The question is: what biaxial strain in the (001) plane brings the volume per atom of NbSbO5 (Cc) to 12.205 Å³, to within 0.020 Å³? The calculations use PBE in SIESTA. Only the following settings can be used in a run: -2.4, -1.6, -0.8 and 0 %.

The first run, at 0 %, gives 12.439 Å³. At this point the result is too high. It is known that stretching a crystal usually gives it more volume. Applying this, the next setting is −0.8 %, and the run gives 12.320 Å³.

A straight line through the last two runs reaches the target at about −1.57 %. The nearest available setting is −1.6 %, and it gives 12.197 Å³. This lies within the tolerance around the target, and the search is complete after three runs.

For reference, the runs described so far are given below in the order of calculation.

| strain (%) | volume per atom (Å³) |
|---|---|
| 0 | 12.439 |
| −0.8 | 12.320 |
| −1.6 | 12.197 |